### Biaxial strain in the (0001) plane as a control parameter for the minimum direct gap of NaS (P6_3/mmc)

This section determines which biaxial strain in the (0001) plane brings the minimum direct gap of NaS (P6_3/mmc) to 3.01 eV within 0.01 eV, using G0W0@PBE in VASP 6.6.1. The structures were taken from an earlier relaxation with PBEsol. Calculations are available only at 0, +1, +2 and +3 %.

At +2 %, the starting point, the value is 3.05 eV. The value exceeds the target, but one run alone does not reveal the direction to go. A second run at +1 % gives 3.01 eV. This satisfies the tolerance around the target 3.01 eV, and the search concludes after two runs.